The effective electron mass of crystals of space group P-62m and the search for a given value

Which of 13 crystals of space group P-62m has an effective electron mass of 3.30 mₑ, within 0.02 mₑ? To find out, I calculated the effective electron mass of the candidates one at a time with PBEsol in Quantum ESPRESSO 7.5. As a starting point, here are the minimum direct gaps of the candidates from earlier calculations.

```
candidate	minimum direct gap (eV)
K5LiSe3	1.4
SrLiP	1.2
NaO	2.3
K5CuSe3	0.6
NaCaP	1.3
Cs5NaSe3	1.2
Rb5NaSe3	1.1
Ba2H3NO6	2.6
K5AgS3	1.2
CaLiP	1.3
K5AgSe3	1.1
KO	2.3
K5NaSe3	1.2
```

To choose the next candidate, I relied on earlier results for crystals of space group P-62m: those with a larger minimum direct gap mostly show a larger effective electron mass.

1. For K5AgSe3, the first candidate, the result was 0.26 mₑ.
2. As the value was too low, I moved to Ba2H3NO6, whose minimum direct gap of 2.6 eV is larger. It gave 3.30 mₑ.

This is the crystal sought. The search took two runs in total.